Calculations with revTPSS in VASP were used to find the biaxial strain in the (11-20) plane that brings the mean nearest-neighbour distance of AlN (wurtzite) to 1.8795 Å within 0.0010 Å. The computed settings are restricted to -2.25, -1.5, -0.75 and 0 %.

The first run, at 0 %, gives 1.8943 Å. It is known that stretching a crystal usually moves its atoms apart. As the value so far is too high, the next run used −0.75 % and yielded 1.8865 Å.

From a straight line through the previous two runs, the target is expected at about −1.42 %. The next run was therefore made at −1.5 % and gives 1.8795 Å. The deviation from the target of 1.8795 Å is within the tolerance, and the search ends after three runs.